The target is a lattice parameter a of 4.721 Å for Al2Ru (Fddd), with a tolerance of 0.002 Å. The share of Al replaced by Si is varied, and each setting is calculated with PET-MAD-S 1.6 in UPET 0.3.1. Only the values 0, 3.12, 6.25 and 25 % can be sampled in the calculations.

At 3.12 %, the first run gives 4.715 Å. This is too low. One run does not show which way to go, so a second run is made at 25 %. It gives 4.688 Å. The value moved away from the target. The next run goes the other way, to 0 %. It gives 4.720 Å. This value is close enough to the target. The search is complete after three runs.